Finding a crystal with a target mean nearest-neighbour distance among crystals that contain nitrogen

Among 16 crystals that contain nitrogen, the goal is a mean nearest-neighbour distance of 1.5505 Å, within 0.0200 Å. Candidates are calculated individually with PET-OMAD-S using UPET 0.3.1. Each candidate's mean atomic mass is known beforehand and shown below.

```
candidate           mean atomic mass (u)
Y3AlIn2N6 (P4mm)                      51
InN (WC type)                         64
Zr2Ti2NbN5 (Immm)                     44
Hf4CN3 (Pm-3m)                        96
In2PN (Cm)                            69
NaNO2 (Imm2)                          17
Zr2Hf2C3N (I4/mmm)                    74
Al2GaInN4 (P3m1)                      37
NaCa6LiN2 (P-6m2)                     30
Al3GaAs2N2 (Fmm2)                     41
Hf3TiCN3 (P4mm)                       80
GaIn2BN4 (P3m1)                       46
ZrHf2C2N (I4mm)                       81
Ga2InN3 (I4/mmm)                      49
Nb3V3CN5 (Cm)                         43
Ga2B2PN3 (Amm2)                       29
```

For crystals that contain nitrogen, earlier results show that those with a higher mean atomic mass mostly have a larger mean nearest-neighbour distance. That helps decide which candidate to try next. For the first calculation I took Ga2B2PN3. The result is 1.7510 Å. That is too high, so the next candidate should have a lower mean atomic mass: NaNO2, with 17 u. It gives 1.5632 Å. So this is the one, and the search ends after two runs.